Calculations with PBEsol in GPAW are used to find which of 8 crystals that contain rubidium has a band gap of 1.29 eV, within 0.20 eV. They are made for one candidate at a time.

We begin from the formation energy of the candidates, available from earlier calculations and listed below.

| candidate | structure | formation energy (eV/atom) |
|---|---|---|
| CsRbSnF6 | P-3m1 | −2.77 |
| RbB3C5 | Amm2 | 0.16 |
| RbLaSi4 | C222_1 | −0.21 |
| Cs2RbI3 | I4/mmm | −1.69 |
| RbNaTiO3 | C2/c | −2.47 |
| Rb2Li2SeS | P2_1/m | −1.21 |
| Rb4Au6S5 | P31m | −0.60 |
| RbKAs2F12 | P-1 | −2.43 |

The choice is guided by what earlier results show for crystals that contain rubidium: a higher formation energy usually comes with a smaller band gap.

The search starts with RbB3C5. Its band gap is 0.00 eV.

Too low. Following the rule of thumb, we choose Rb4Au6S5, whose formation energy of −0.60 eV/atom is lower, and find 2.15 eV.

The two latest results, taken on a straight line, point to a formation energy of roughly −0.30 eV/atom. We choose RbLaSi4, whose formation energy of −0.21 eV/atom is the nearest remaining, and obtain 0.00 eV.

At this point the search ends without a match. The results so far, together with the rule that guided the search, indicate that the crystal we want should have a formation energy between −0.60 eV/atom and −0.21 eV/atom. None of the untried candidates falls in that range. The closest result came from Rb4Au6S5, at 2.15 eV.